Target: an in-plane stress of 3.0 GPa for ScGaAu (P6_3mc), within 0.3 GPa. Setting: biaxial strain in the (0001) plane. Method: PBE in VASP. Calculations are available only at -1.6, -0.8, +0.8 and +1.6 %.

The first run, at +0.8 %, gives 1.6 GPa.

Because more stretching needs more tensile stress, a result that is too low points to +1.6 %. That setting gives 3.0 GPa.

The result lies within the tolerance. The search ends after two runs.